At which strain along [001] under uniaxial stress does the density of Ba2CaIrO6 (Fm-3m) come to 6.58 g/cm³, within 0.01 g/cm³? Calculations with PET-OMat-S in UPET 0.3.1 answer this. At present, the runs are limited to 0, +0.8, +1.6 and +2.4 %.

At 0 %, the starting run gives 6.61 g/cm³. So far the result is too high, and stretching a crystal usually lowers its density. This points to +0.8 % as the next setting. It gives 6.58 g/cm³. Since this lies within the tolerance of the target, no further runs are needed.